This section identifies which of 10 crystals of space group Cm has a band gap of 1.590 eV, within 0.070 eV. We calculated candidates one by one with PBEsol in GPAW. All structures were first relaxed with r2SCAN. The known mean atomic mass of every candidate is listed below.

| candidate | mean atomic mass (u) |
|---|---|
| Ga4SbAs3 | 78.2 |
| Ta5NbC2N4 | 89.8 |
| Ti3N2O3 | 27.5 |
| In5As4P | 90.5 |
| ScZn2Al3O8 | 27.5 |
| Ga5As4P | 67.9 |
| Ga5InSb5As | 95.6 |
| AlIn3Sb4 | 107.3 |
| CaMg2CdSe4 | 64.6 |
| Al5As4P | 46.6 |

We guided the choice by a trend seen in earlier results for crystals of space group Cm. Those with a higher mean atomic mass mostly show a smaller band gap.

Al5As4P was calculated first. It gives 1.349 eV.

To raise the result, we chose Ti3N2O3, whose mean atomic mass is lower (27.5 u). This gives 1.573 eV.

The result is within the tolerance, so the search ends with this crystal after two runs.